To find the share of S replaced by Se that brings the mean nearest-neighbour distance of CuInS2 (P-4m2) to 2.336 Å within 0.002 Å, runs with PBEsol in VASP are made at several settings. Runs could be performed at 0, 12.5, 62.5, 87.5 and 100 % and at no other settings.

The first run, at 87.5 %, gives 2.412 Å. A second run at 12.5 % is needed, because the value is too high and one run does not reveal which way to move. It gives 2.340 Å. Although the last step moved in the right direction, it fell short, and a run further on at 0 % gives 2.336 Å. This meets the target: at 0 % the value is 2.336 Å, after three runs in all.